At which strain along [001] under uniaxial stress does the mean nearest-neighbour distance of W7Mo (P-4m2) come to 2.597 Å, within 0.001 Å? This is answered by PBE calculations carried out in VASP. Calculations can be carried out only at -1.6, -0.8, 0, +0.8 and +1.6 %.

The calculation at 0 % yields 2.612 Å.

It is known that stretching a crystal usually moves its atoms apart. With the current value too high, -1.6 % was therefore chosen next, and 2.597 Å was obtained.

This is within the tolerance, and the search ends.